Adjustment of volume per atom to reach a set pressure for SiPb (CsCl type)

For SiPb (CsCl type), the volume per atom giving a pressure of 0.0 GPa, to within 0.7 GPa, was sought through a series of calculations with PBEsol in the unnamed code. The available settings were limited to 21.532, 22.893, 26.868 and 28.928 Å³, and no runs were made at other values.

The first run, at 26.868 Å³, gave -7.3 GPa.

The result up to this point was too low. Because a smaller volume means a higher pressure, the setting was changed to 22.893 Å³. This gave 0.0 GPa. This was within the tolerance, and the search ended.